Which of 9 crystals that contain sulfur has an effective hole mass of 0.713 mₑ, within 0.010 mₑ? The effective hole mass is calculated for one candidate at a time. The calculations use HSE06 in the unnamed plane-wave code.

The table below shows the minimum direct gap for each candidate. These values come from earlier calculations.

| candidate | structure | minimum direct gap (eV) |
|---|---|---|
| MgWS4 | P2/c | 0.46 |
| ScInS2 | P6_3/mmc | 2.20 |
| Zn3Cd2SeS4 | I-4m2 | 2.28 |
| NaInS2 | I-42d | 3.09 |
| MgCu2SiSe2S2 | Fmm2 | 2.40 |
| Zn3Hg2SeS4 | I-4m2 | 1.25 |
| SiS2 | I-42d | 4.41 |
| LiInSeS | I2_12_12_1 | 2.93 |
| Cu2HgSiTeSeS2 | Cm | 1.28 |

Among crystals that contain sulfur, a larger minimum direct gap mostly goes with a larger effective hole mass. Earlier results show this. We use it to pick the next candidate. First comes MgWS4. Its result is 0.489 mₑ. This lies below the target. A larger minimum direct gap should help. Cu2HgSiTeSeS2 is taken next, with a minimum direct gap of 1.28 eV. The result is 0.718 mₑ. The value lies within the tolerance. The crystal we wanted has been found.